Using PBEsol in VASP 6.6.1, we will calculate the minimum optical phonon frequency of 11 crystals of space group Pmm2 one by one until we find one at 72.3 cm⁻¹, allowing a deviation of 5.0 cm⁻¹.

Before we start, let's look at the bulk modulus of each candidate, as found in earlier calculations.

| candidate | bulk modulus (GPa) |
|---|---|
| TaWCN | 384 |
| Zn3CdTe3Se | 51 |
| BaCaZr2O6 | 141 |
| AgPtMo2 | 251 |
| RbCeSeO | 29 |
| TaNb3N4 | 345 |
| GaAuAsP | 82 |
| BaSrZrTiO6 | 147 |
| ScCuTeO | 81 |
| GeSn2C | 73 |
| Al4SbPN2 | 110 |

For crystals of space group Pmm2, earlier results show a common pattern: when the bulk modulus is higher, the minimum optical phonon frequency is mostly higher as well. Let's use that to pick candidates. We begin with TaNb3N4. Its calculated minimum optical phonon frequency is 180.9 cm⁻¹. The value lies above the target. A crystal with a lower bulk modulus is therefore next: GeSn2C, whose bulk modulus is 73 GPa. It gives 75.7 cm⁻¹. This crystal matches the target, which ends the search after two runs.